This section determines, by PBE+D3(BJ) calculations in VASP, the pressure that brings the mean nearest-neighbour distance of In2SeS (P3m1) to 2.5813 Å with a tolerance of 0.0030 Å. Only the settings 0, 1.5, 3 and 6 GPa are available for these runs.

Starting at 0 GPa yields 2.5981 Å.

The value so far is too high. Since pressure usually brings the atoms closer together, the next setting lies on the side this indicates, and 3 GPa gives 2.5672 Å.

A straight line through the last two runs reaches the target at about 1.6 GPa. The nearest available setting is 1.5 GPa, which gives 2.5816 Å.

The result is within tolerance, which concludes the search.